Target: a transverse speed of sound of 4.723 km/s for Si (diamond), give or take 0.100 km/s. The setting to find is the share of Si replaced by Ge. Calculations are done with PET-OMat-S in UPET. The available settings are 0, 12.5, 62.5, 87.5 and 100 %. There are no runs at any other setting.

At 87.5 %, the result is 3.072 km/s. Too low, and one run alone gives no direction. At 12.5 % the result is 4.676 km/s. So 12.5 % is the answer, with 4.676 km/s. We needed two runs.